Picking one of the phosphorus-doped crystals by its gap between filled and empty levels

The goal is to find which of 10 phosphorus-doped crystals has a gap between filled and empty levels of 0.6 eV, within 0.1 eV. The gap between filled and empty levels is calculated with PBEsol in the unnamed code, one candidate at a time.

The next table shows one value per candidate. It is the change in volume per atom, taken from earlier calculations.

```
candidate	crystal structure	defect	change in volume (%)
YVO4	I4_1/a	P-doped, cell of 24 atoms	5.28
Ga3InAs4	R3m	P-doped, cell of 48 atoms	-0.47
KSrCO3F	P-6m2	P-doped, cell of 42 atoms	4.25
SrAl4O7	C2/c	P-doped, cell of 24 atoms	3.01
Ga2Ag2TeS3	C2	P-doped, cell of 32 atoms	-0.06
HgSe	zinc blende	P-doped, cell of 54 atoms	-0.73
Ge	P6_3/mmc	P-doped, cell of 32 atoms	-0.11
CaTa4O11	P6_322	P-doped, cell of 32 atoms	1.59
CoSbS	P2_13	P-doped, cell of 48 atoms	-0.08
BaZrO3	cubic perovskite	P-doped, cell of 40 atoms	2.64
```

Among phosphorus-doped crystals, a larger change in volume per atom mostly goes with a larger gap between filled and empty levels. This is known from earlier results. It helps us choose the next candidate. For the first run, I chose P-doped CoSbS. Its calculated gap between filled and empty levels is 0.0 eV. The result falls short of the target. The next crystal needs a larger change in volume per atom. P-doped KSrCO3F fits this with 4.25 %. Its result is 0.7 eV. This crystal meets the target. No further candidates need to be checked.